**Selection of a crystal from crystals of space group P4/mmm by its mean nearest-neighbour distance**

Among 14 crystals of space group P4/mmm, a crystal with a mean nearest-neighbour distance of 2.66 Å, within 0.04 Å, is sought. Calculations with TPSS in VASP are carried out for one candidate after another.

Known values of the mean atomic mass for the candidates are given in the following table.

```
candidate	mean atomic mass (u)
BaSrCl4	61
NaLiCl2	25
LiBi	108
FeNi	57
Cs2CaV4O12	37
Sr2TiSnO6	44
Al2SbAs	63
K2ZrWO6	45
SnPbTe2	145
Ca2ZrPbO6	47
NbAlC2	36
ScAlBi2O6	59
CaYPS	48
RbZn4As3	71
```

For crystals of space group P4/mmm, earlier results indicate that the mean atomic mass and the mean nearest-neighbour distance mostly rise together. Candidates were therefore chosen on this basis.

K2ZrWO6 is calculated first. A mean nearest-neighbour distance of 2.15 Å is obtained. A crystal with a higher mean atomic mass is required, as the last value is too low. RbZn4As3, whose mean atomic mass is 71 u, yields 2.65 Å. The target 2.66 Å is thereby met, so this crystal was taken as the one looked for.